For VMoGe4 (P2_1/m), the aim is to find the strain along [100] under uniaxial stress at which the density comes to 8.027 g/cm³, within 0.005 g/cm³, using PBEsol calculations in GPAW. Within this work, runs are possible at -3, -2, -1 and 0 % and at no other settings.

First, 0 % is tried, giving 7.951 g/cm³. It is known that stretching a crystal usually lowers its density. With the present value too low, the next run therefore uses -1 %, which yields 7.988 g/cm³. From a straight line through the last two points, about -2.1 % should reach the target. Running at the nearest setting, -2 %, gives 8.024 g/cm³. With this value inside the tolerance, the search is complete after three runs.